Here we search for the thickness of a film with (111) faces that gives YSn3 (Cu3Au type) a mean nearest-neighbour distance of 3.143 Å, within 0.003 Å. Each run is a calculation with r2SCAN in VASP 6.6.1. For this question, the runs are limited to 5.4, 8, 10.7 and 13.4 Å. Other settings cannot be computed here.

For a start, we try 10.7 Å, which gives 3.149 Å. Since the value is too high and we do not yet know which way to go, we add a run at 5.4 Å, which gives 3.273 Å. We went the wrong way with the last step, so we switch to the other side and run at 13.4 Å. This gives 3.142 Å. That is close enough to the target of 3.143 Å, so the search stops here after three runs.

Below you will find all of the runs above, listed in the order in which they were done.

| thickness (Å) | mean nearest-neighbour distance (Å) |
|---|---|
| 10.7 | 3.149 |
| 5.4 | 3.273 |
| 13.4 | 3.142 |